The aim was to identify the strain along [1-100] under uniaxial stress at which Ti2Sn2SeS7 (P3m1) has a volume per atom of 20.81 Å³, within 0.02 Å³. To this end, PBE+D3(BJ) calculations were carried out with VASP. No runs are possible at settings other than -1.2, 0, +1.2 and +2.4 %.

The search was started at 0 %, where 20.96 Å³ was found.

The value obtained so far was too high. Since stretching a crystal usually gives it more volume, the search moved to -1.2 %, which gave 20.82 Å³. This result agrees with the target within the tolerance, so that no further runs were required.